## Density of Ga2In2Te3Se (Fmm2) as a function of biaxial strain in the (001) plane

The aim is to find the biaxial strain in the (001) plane at which Ga2In2Te3Se (Fmm2) has a density of 6.510 g/cm³ to within 0.009 g/cm³. Each run is an LDA calculation in VASP. Runs are restricted to -2.25, -1.5, -0.75 and 0 %, with no intermediate settings possible.

A first calculation at 0 % returns 6.454 g/cm³. The current value is too low. It is known that stretching a crystal usually lowers its density. Accordingly, -0.75 % comes next and yields 6.515 g/cm³. The tolerance is met, and the search concludes. Exactly 6.510 g/cm³ would lie at about -0.689 %, interpolated between the runs.